Finding the crystal among crystals of three elements with the wanted minimum direct gap

Among 13 crystals of three elements, we are looking for a minimum direct gap of 2.714 eV, within 0.050 eV, calculating one candidate after another with optB88-vdW in SIESTA 5.4.2. The crystal structures were relaxed beforehand with PBE+D3(BJ).

Here is the mean atomic mass of each candidate, which we already know:

\begin{tabular}{lrr}
\hline
candidate & structure & mean atomic mass (u) \\
\hline
Hf5Se3S7 & P3m1 & 90 \\
Zr3HfS8 & P-3m1 & 59 \\
ZnSn5O6 & Pmm2 & 63 \\
In2SeS & R3m & 85 \\
WSeS & P6\_3mc & 98 \\
In3Se2S & Cm & 89 \\
W4SeS7 & P3m1 & 87 \\
MoSeS & Cm & 69 \\
AlB7N8 & P-6m2 & 13 \\
Ga3InTe4 & P3m1 & 104 \\
SiGeN2 & P3m1 & 32 \\
HfSnSe4 & P-3m1 & 102 \\
Mo4Se3S5 & P3m1 & 65 \\
\hline
\end{tabular}

Earlier results for crystals of three elements show that those with a higher mean atomic mass mostly have a smaller minimum direct gap. We use this to guide the choice. First up is Mo4Se3S5, with a minimum direct gap of 1.226 eV. The value is too low, so we went for AlB7N8, which has a lower mean atomic mass of 13 u. It gives 2.718 eV. With that, we have found the crystal we wanted, and no further candidates need checking.